**Which of the crystals of space group R-3 has the wanted basal-plane thermal expansion coefficient at 300 K?**

Which of 9 crystals of space group R-3 has a basal-plane thermal expansion coefficient at 300 K of 4.9 ×10⁻⁶/K, within 1.0 ×10⁻⁶/K? We calculate the basal-plane thermal expansion coefficient at 300 K for one candidate at a time with PBEsol in VASP 6.6.1. Before starting, we gather the bulk moduli of the candidates from earlier calculations, as shown in the table below.

\begin{tabular}{lr}
\hline
candidate & bulk modulus (GPa) \\
\hline
AlGaF6 & 39.35 \\
ZnSiO3 & 206.32 \\
CaMgGe2O6 & 113.13 \\
LiNbO3 & 88.69 \\
MgSiO3 & 202.22 \\
CaMgSi2O6 & 133.06 \\
AlInF6 & 27.01 \\
MgGeO3 & 177.84 \\
GaInF6 & 27.72 \\
\hline
\end{tabular}

Within crystals of space group R-3, earlier results show the bulk moduli and basal-plane thermal expansion coefficients at 300 K mostly moving in opposite directions, with a higher bulk modulus usually meaning a smaller basal-plane thermal expansion coefficient at 300 K. This is what guides our choice. Starting with GaInF6, we get 34.1 ×10⁻⁶/K. That is too high, so next comes a crystal with a higher bulk modulus: MgGeO3, whose bulk modulus is 177.84 GPa. It gives 6.7 ×10⁻⁶/K. The straight line through the last two results meets the target at a bulk modulus of about 187.70 GPa, so MgSiO3, with 202.22 GPa, comes next. It gives 5.6 ×10⁻⁶/K. Its value matches the target of 4.9 ×10⁻⁶/K within the tolerance, so this is the crystal the search was meant to find.